Using Quantum ESPRESSO and PBEsol+U, the band gap of 10 crystals that contain sulfur is calculated candidate by candidate until one reaches 1.5 eV within 0.1 eV. Here are the candidates together with their volume per atom, taken from earlier calculations.

```
candidate	volume per atom (Å³)
MgS (zinc blende)	22.52
Zn2BeSeS2 (P3m1)	18.67
MgZnSeS (P3m1)	22.47
Mg2ZnHgTe3S (Pmm2)	29.36
ZnCd3Te2S2 (Cmm2)	27.77
ZnCd3S4 (P-43m)	23.37
Zn4Se3S (P-43m)	21.75
Cd4Se3S (P-43m)	27.34
HgS (zinc blende)	25.47
CdS (zinc blende)	24.83
```

Among crystals that contain sulfur, earlier results show that the band gap is mostly smaller where the volume per atom is larger. This rule guides the search.

For Zn2BeSeS2, the first candidate, the result is 2.0 eV.

Too high, then. Next is Zn4Se3S, whose volume per atom of 21.75 Å³ is larger, and it yields 1.5 eV.

With this crystal the search ends after two runs.